### Finding the biaxial strain in the (001) plane that gives Sr2CuO3 (Immm) a chosen mean nearest-neighbour distance

What biaxial strain in the (001) plane brings the mean nearest-neighbour distance of Sr2CuO3 (Immm) to 2.160 Å? We accept anything within 0.001 Å and find it with PET-OMat-S calculations in UPET. The settings we can run are -2.4, -1.6, -0.8 and 0 %, and those are the only ones available to us.

The first run is at -0.8 %, and it gives 2.158 Å. That falls short of the target. Since one run can't show the direction, we also try 0 %, which gives 2.153 Å. The last step took us further from the target, so we switch sides and run at -1.6 %. The result is 2.160 Å. That is within the tolerance of the target, so the search ends here.